Which biaxial strain in the (010) plane gives ZrTi3O8 (Cmmm) the wanted density

The question is at which biaxial strain in the (010) plane the density of ZrTi3O8 (Cmmm) reaches 4.631 g/cm³, within 0.009 g/cm³. I answered it with PET-OMat-S calculations in UPET 0.3.1. We can only run the calculations at -2.4, -1.6, -0.8 and 0 %.

At 0 %, the first run gives 4.452 g/cm³. The value so far is too low. Since stretching a crystal usually lowers its density, the next run was −0.8 %, which gave 4.512 g/cm³. From a straight line through the last two points, the target falls at about −2.39 %. At −2.4 %, the nearest setting, the result is 4.635 g/cm³. This lies within the tolerance of the target, which ends the search.